**Finding a crystal with a set surface energy among films that contain indium**

In this section I try to find which of 11 films that contain indium has a surface energy of 1.23 J/m² to within 0.03 J/m², calculating the surface energy of one candidate after another with MACE-MPA-0 in MACE. The table below gives the mean nearest-neighbour distance for each candidate, taken from earlier calculations.

```
candidate         crystal structure    film  mean nearest-neighbour distance (Å)
InSb(10-10)                wurtzite   8.0 Å                                 2.82
Sc2GaInO6(10-10)              P-3m1   5.8 Å                                 2.01
NaInS2(11-20)                  R-3m   3.8 Å                                 2.57
Na3In(100)                   I4/mmm   9.7 Å                                 3.30
MgAlInO4(11-20)                 R3m   8.2 Å                                 1.93
InRh(110)                 CsCl type   6.8 Å                                 2.76
GaInO3(001)                    C2/m  11.8 Å                                 1.92
Ga3InSb2AsP(010)                 Cm   4.2 Å                                 2.47
InAlN2(110)                  P4/mmm   8.8 Å                                 2.11
InCu3O2(100)                     P2   4.6 Å                                 1.93
Ga3InSbAs3(010)                  Cm   8.3 Å                                 2.52
```

Previous results for films that contain indium reveal a tendency for a larger mean nearest-neighbour distance to accompany a lower surface energy, and the candidates were chosen with this in mind.

The first calculation was done for Na3In(100), and the result is 0.26 J/m².

The value is below the target, so the search moves to a candidate with a smaller mean nearest-neighbour distance. This is Sc2GaInO6(10-10), whose mean nearest-neighbour distance is 2.01 Å, and it gives 0.90 J/m².

As this is too low, a crystal with a smaller mean nearest-neighbour distance was needed, so GaInO3(001) (mean nearest-neighbour distance of 1.92 Å) came next and gave 1.25 J/m².

That is within the tolerance, which identifies this crystal as the one being searched for.